This search aims to find the biaxial strain in the (010) plane at which AlGa2In2P5 (Cm) attains an in-plane stress of 3.17 GPa, to within 0.30 GPa, using PBEsol calculations in VASP. Because the runs could be performed only at -2, -1, +1 and +2 %, the search for the wanted value is restricted to these settings.

The first run, at +1 %, gives 1.56 GPa. The value so far was too low. Because more stretching needs more tensile stress, the next run used +2 %, which gave 3.06 GPa. This meets the target of 3.17 GPa within the tolerance, and the search stops.